Aim of these runs: find the thickness of a film with (11-20) faces at which the ionisation energy of InAlSb2 (P3m1) comes to 4.94 eV within 0.02 eV. Method: LDA, program: CP2K. The structures were relaxed beforehand with PBEsol, not with the method used here. Runs are possible at 4.5, 6.7, 8.9 and 11.2 Å only, so I have to work with those points.

The first setting I try is 6.7 Å. Result: 5.10 eV. The value is above the target, but one point is not enough to know which way to go. At 8.9 Å I get 5.06 eV.

Right direction, too small a step. Next run at 11.2 Å: 4.95 eV. Close enough to 4.94 eV. I stop the search after three runs.